Target: a formation energy of −1.54 eV/atom (within 0.05 eV/atom) among 9 crystals that contain gallium. Candidates are calculated one at a time with LDA using the unnamed plane-wave code. The following values of volume per atom come from earlier calculations on the candidates.

| candidate | structure | volume per atom (Å³) |
|---|---|---|
| KNaGa3 | I4/mmm | 23.9 |
| GaFe2BiO6 | R3 | 10.3 |
| ScAlGaInO6 | R3 | 10.3 |
| Ga2In2Se3S | P3m1 | 24.9 |
| Ga2In2Sb3F3 | R3 | 21.2 |
| Al2Ga4PN5 | P3m1 | 12.1 |
| Ga2In2As3F3 | R3 | 21.7 |
| Ga3AsP2 | P3m1 | 20.4 |
| Ga2In2P3F3 | R3 | 19.7 |

The candidates are crystals that contain gallium. Earlier results for crystals that contain gallium indicate that a larger volume per atom mostly comes with a higher formation energy, and this guides which candidate is tried. Starting with KNaGa3, the calculated formation energy is −0.14 eV/atom. This is too high, so a crystal with a smaller volume per atom is next: Al2Ga4PN5, with 12.1 Å³. It gives −0.77 eV/atom. Above target, so a smaller volume per atom is needed. GaFe2BiO6, at 10.3 Å³, gives −1.56 eV/atom. With this result the crystal meets the target of −1.54 eV/atom, after three runs in all.